To find a crystal with a mean nearest-neighbour distance of 1.897 Å within 0.030 Å among 15 crystals that contain silicon, candidates are calculated one after another with MACE-MPA-0 in MACE. Each candidate comes with a known mean atomic mass, listed here.

```
candidate,structure,mean atomic mass (u)
Si7Ge2Sn7,P3m1,73
Zn4SiGe2SnN8,P1,42
Zr2Si2GeSnN8,Pm,39
ZrTaSi2,P4/mmm,82
NiPdIr2Si3Ge,Pm,88
MgCo6Si6,P6/mmm,42
SiGeSn,P3m1,73
NbSiC2,P-4m2,36
Mg2SiSnO6,Cc,29
Si5Ge4Sn,R3m,55
Si9Sn,I-4m2,37
TaCo6SiGe,P-6,71
VSi2,Fddd,36
Si3C13,P3m1,15
Si5PbN8,R-3m,33
```

Earlier results show a trend among crystals that contain silicon: the mean atomic mass and the mean nearest-neighbour distance mostly rise together, so a higher mean atomic mass points to a larger mean nearest-neighbour distance. The candidates are chosen accordingly.

Si3C13 comes first and gives 1.646 Å. The next candidate, Si5PbN8, has a higher mean atomic mass of 33 u, chosen because the last result was too low. Its result is 1.875 Å. With this result the crystal sought is found, and no further candidates are examined.